# Finding a target ionisation energy among films with (11-20) faces

Task: which of 9 films with (11-20) faces has an ionisation energy of 5.5 eV, within 0.1 eV? We calculate the ionisation energy with HSE06 in VASP 6.6.1, one candidate at a time. The crystal structures were relaxed beforehand with another method, PBEsol.

We already know the band gap of every candidate from earlier calculations:

| candidate | crystal structure | film | band gap (eV) |
|---|---|---|---|
| Ge2SnS3(11-20) | P3m1 | 3.8 Å | 1.68 |
| Mg4TeSeS2(11-20) | P3m1 | 4.2 Å | 3.95 |
| Ga4InP5(11-20) | R3m | 3.9 Å | 2.53 |
| Al5As2P3(11-20) | R3m | 7.9 Å | 1.94 |
| MgCdTeS(11-20) | R3m | 6.5 Å | 2.85 |
| Cd2SeS(11-20) | P3m1 | 4.2 Å | 3.22 |
| SrCeO3(11-20) | P3m1 | 5.7 Å | 3.67 |
| CuH(11-20) | wurtzite | 8.5 Å | 1.76 |
| Mg3Hg2SeS4(11-20) | R3m | 4.1 Å | 2.98 |

Earlier results for films with (11-20) faces show a pattern. Those with a larger band gap mostly have a higher ionisation energy. This guides our choice.

First we calculate Mg3Hg2SeS4(11-20). Its ionisation energy is 6.4 eV. The value is above the target. So the next crystal should have a smaller band gap. CuH(11-20) has 1.76 eV, and it gives 5.2 eV. A straight line through the last two results reaches the target at a band gap of about 2.06 eV. The nearest remaining candidate is Al5As2P3(11-20), with 1.94 eV. We get 6.1 eV. Result of the search: none. The wanted crystal should have a band gap above 1.76 eV and below 1.94 eV. This follows from the search rule and the results so far. But no candidate we have not yet tried is in that range. The closest we got was 5.2 eV, for CuH(11-20).